### Screening films that contain gallium by ionisation energy

Of 14 films that contain gallium, we looked for one with an ionisation energy of 5.230 eV to within 0.040 eV, calculating the ionisation energy with PBEsol in GPAW for one candidate at a time. Earlier calculations had given the mean nearest-neighbour distance for every candidate, as listed below.

<table>
<tr><th>candidate</th><th>crystal structure</th><th>film</th><th>mean nearest-neighbour distance (Å)</th></tr>
<tr><td>GaP(110)</td><td>zinc blende</td><td>15.6 Å</td><td>2.36</td></tr>
<tr><td>AlGa2As3(100)</td><td>Imm2</td><td>10.1 Å</td><td>2.45</td></tr>
<tr><td>Ga4SbAs3(010)</td><td>Cm</td><td>4.1 Å</td><td>2.44</td></tr>
<tr><td>Al2Ga3As5(010)</td><td>Cm</td><td>6.0 Å</td><td>2.45</td></tr>
<tr><td>GaAlAs2(11-20)</td><td>P3m1</td><td>12.0 Å</td><td>2.44</td></tr>
<tr><td>GaIn2Sb3(11-20)</td><td>P3m1</td><td>4.5 Å</td><td>2.70</td></tr>
<tr><td>LiGaS2(010)</td><td>Pna2_1</td><td>3.9 Å</td><td>2.24</td></tr>
<tr><td>Ga3SbAs2(100)</td><td>Imm2</td><td>6.2 Å</td><td>2.49</td></tr>
<tr><td>GaAgTeSe(010)</td><td>Cc</td><td>4.3 Å</td><td>2.49</td></tr>
<tr><td>AlGa2Sb3(010)</td><td>Imm2</td><td>13.0 Å</td><td>2.64</td></tr>
<tr><td>Ga5SbAs4(100)</td><td>Imm2</td><td>8.1 Å</td><td>2.47</td></tr>
<tr><td>GaInSe2(100)</td><td>Pmn2_1</td><td>6.0 Å</td><td>2.46</td></tr>
<tr><td>GaCuTe2(110)</td><td>I-42d</td><td>6.4 Å</td><td>2.53</td></tr>
<tr><td>GaCuSe2(110)</td><td>I-42d</td><td>9.9 Å</td><td>2.37</td></tr>
</table>

We relied on a trend seen earlier for films that contain gallium, where those with a larger mean nearest-neighbour distance mostly had a lower ionisation energy.

The ionisation energy of LiGaS2(010), the first candidate, was 6.567 eV.

The result was above the target, so GaCuTe2(110) came next, at a larger mean nearest-neighbour distance of 2.53 Å. It gave 4.945 eV.

Following a straight line through the last two points to a mean nearest-neighbour distance of about 2.48 Å, we chose Ga5SbAs4(100) (2.47 Å). The result was 4.892 eV.

Contrary to the rule of thumb, Ga5SbAs4(100) took the result further from the target. The mean nearest-neighbour distance alone did not decide the outcome, and we continued. Since the result was too low, we chose GaCuSe2(110), with a smaller mean nearest-neighbour distance of 2.37 Å. It gave 5.196 eV.

This crystal was the one sought, which ended the search.